**Screening of yttrium-doped crystals by change in volume per atom**

The aim was to find which of 17 yttrium-doped crystals had a change in volume per atom of −3.16 %, within 0.20 %. The change in volume per atom was calculated for one candidate at a time with PET-OMat-S in UPET. Earlier calculations had already given the distance to the site's neighbours of every candidate. These values are listed below.

```json
[
  {"candidate": "CaSi", "crystal structure": "Cmcm", "defect": "Y-doped, cell of 32 atoms", "mean distance to neighbours (Å)": 3.4454},
  {"candidate": "Li6Hf2O7", "crystal structure": "C2/c", "defect": "Y-doped, cell of 30 atoms", "mean distance to neighbours (Å)": 2.2479},
  {"candidate": "CaSi2", "crystal structure": "R-3m", "defect": "Y-doped, cell of 36 atoms", "mean distance to neighbours (Å)": 3.0578},
  {"candidate": "GdCo5", "crystal structure": "P6/mmm", "defect": "Y-doped, cell of 36 atoms", "mean distance to neighbours (Å)": 3.0493},
  {"candidate": "BaTiO3", "crystal structure": "Amm2", "defect": "Y-doped, cell of 40 atoms", "mean distance to neighbours (Å)": 2.8034},
  {"candidate": "Sc2O3", "crystal structure": "C2/m", "defect": "Y-doped, cell of 45 atoms", "mean distance to neighbours (Å)": 2.2707},
  {"candidate": "La3NbO7", "crystal structure": "Pnma", "defect": "Y-doped, cell of 44 atoms", "mean distance to neighbours (Å)": 2.3455},
  {"candidate": "InP", "crystal structure": "zinc blende", "defect": "Y-doped, cell of 32 atoms", "mean distance to neighbours (Å)": 2.6972},
  {"candidate": "La2AlGaO6", "crystal structure": "I4/m", "defect": "Y-doped, cell of 40 atoms", "mean distance to neighbours (Å)": 2.7020},
  {"candidate": "AcBa3", "crystal structure": "P6_3/mmc", "defect": "Y-doped, cell of 24 atoms", "mean distance to neighbours (Å)": 4.1566},
  {"candidate": "HfIr3", "crystal structure": "Cu3Au type", "defect": "Y-doped, cell of 32 atoms", "mean distance to neighbours (Å)": 2.8601},
  {"candidate": "Zr4HfO10", "crystal structure": "I4/m", "defect": "Y-doped, cell of 60 atoms", "mean distance to neighbours (Å)": 2.3131},
  {"candidate": "ScN", "crystal structure": "rock salt", "defect": "Y-doped, cell of 54 atoms", "mean distance to neighbours (Å)": 2.3318},
  {"candidate": "Al2SiO5", "crystal structure": "Pnma", "defect": "Y-doped, cell of 32 atoms", "mean distance to neighbours (Å)": 2.1966},
  {"candidate": "La2SO2", "crystal structure": "P-3m1", "defect": "Y-doped, cell of 30 atoms", "mean distance to neighbours (Å)": 2.3013},
  {"candidate": "Hf2Ti5NbSi8", "crystal structure": "Pmm2", "defect": "Y-doped, cell of 32 atoms", "mean distance to neighbours (Å)": 3.0244},
  {"candidate": "Sc2GaIn3N6", "crystal structure": "P4mm", "defect": "Y-doped, cell of 48 atoms", "mean distance to neighbours (Å)": 2.3845}
]
```

The candidates were ordered using earlier results for yttrium-doped crystals: in those, a larger distance to the site's neighbours mostly meant a smaller change in volume per atom.

The first candidate was Y-doped Al2SiO5, with a change in volume per atom of 6.50 %. Being too high, the result pointed to a larger distance to the site's neighbours. Y-doped AcBa3 (4.1566 Å) was calculated next and gave −3.20 %. This was the crystal that was sought, and the search stopped after two runs.